Finding a crystal with a given band gap among crystals of space group P1 that contain oxygen

Which of 9 crystals of space group P1 that contain oxygen has a band gap of 4.283 eV, within 0.060 eV? To find out, we calculate the band gap with PBE+D3(BJ) in VASP 6.6.1 for one candidate after another.

The volume per atom of each candidate is known from earlier calculations and is listed below.

| candidate | volume per atom (Å³) |
|---|---|
| Sb3As5O12 | 16.3 |
| Li4H4SeSO10 | 10.6 |
| As5P3O12 | 15.0 |
| SiGe2SnO8 | 17.1 |
| NaLiH8C6N6O8 | 9.5 |
| SiGe2CN4O2 | 11.2 |
| Bi3As5O12 | 16.4 |
| ZnBe10CdO12 | 7.9 |
| NbWMo2O8 | 11.6 |

For crystals of space group P1 that contain oxygen, earlier results suggest that a larger volume per atom usually comes with a smaller band gap, and the search follows this. The search begins with As5P3O12, and the result is 3.016 eV. Since the value falls short of the target, SiGe2CN4O2 was taken next because of its smaller volume per atom of 11.2 Å³. The result is 3.370 eV. The value lies below the target. The next candidate, NaLiH8C6N6O8, has a smaller volume per atom of 9.5 Å³ and yields 4.578 eV. A straight line through the last two results puts the target at a volume per atom of about 9.9 Å³. Of the remaining candidates, Li4H4SeSO10 comes nearest (10.6 Å³), and it gives 4.246 eV. This crystal meets the target of 4.283 eV, and the search stops after four runs.